We search for the biaxial strain in the (100) plane that brings the density of TaW (Cmmm) to 18.205 g/cm³ ± 0.030 g/cm³. All runs use PBE in ABINIT. The choice of setting is limited to -3.6, -2.4, -1.2 and 0 %.

At -3.6 %, the first run gives 18.429 g/cm³.
The value so far is too high. Since stretching a crystal usually lowers its density, the next setting is -2.4 %. It gives 18.206 g/cm³.
The target is met within the tolerance, and the search is complete.